For MgO (rock salt), we look for the thickness of a film with (001) faces that gives an electron affinity of 1.992 eV, accepting a deviation of 0.020 eV. The runs are done with Quantum ESPRESSO at the PW91 level. No settings other than 4.2, 6.3, 8.4 and 10.5 Å can be used for a run.

At 8.4 Å, the first calculation gives 1.746 eV. This is too low, and one point alone does not tell us which way to move. The second run, at 4.2 Å, gives 2.001 eV. Since this value is within the tolerance, we stop here, after two runs.